At which strain along [010] under uniaxial stress does the mean nearest-neighbour distance of CoCuSb6 (Pmn2_1) come to 2.6143 Å, within 0.0009 Å? Calculations with LDA, performed in CP2K, are used to answer this. Only the following settings can be evaluated: 0, +1.5, +3 and +4.5 %.

An initial run is made at +4.5 % and gives 2.6271 Å. With the result too high, the next setting is chosen on the side indicated by physics: stretching a crystal usually moves its atoms apart. The run at +1.5 % returns 2.6141 Å. This satisfies the tolerance, and the search is concluded. For reference, interpolation between the runs gives about +1.55 % as the setting for exactly 2.6143 Å.